The lattice parameter a of CsAuO (I4/mmm) is calculated at several values of share of Au replaced by Ag with PBE+D3(BJ) in SIESTA 5.4.2, until it reaches 10.2343 Å to within 0.0050 Å. Results can only be obtained for 0, 25, 50, 75 and 100 %.

At 50 %, the first calculation gives 10.2480 Å. This lies above the target. To establish the direction, a second run is carried out at 25 %, which gives 10.2252 Å. The search ends without a match. Settings 25 % and 50 % are neighbours whose results bracket 10.2343 Å, yet both fall outside the tolerance. Of the two, 25 % comes closest at 10.2252 Å. Linear interpolation puts the target at roughly 35 %.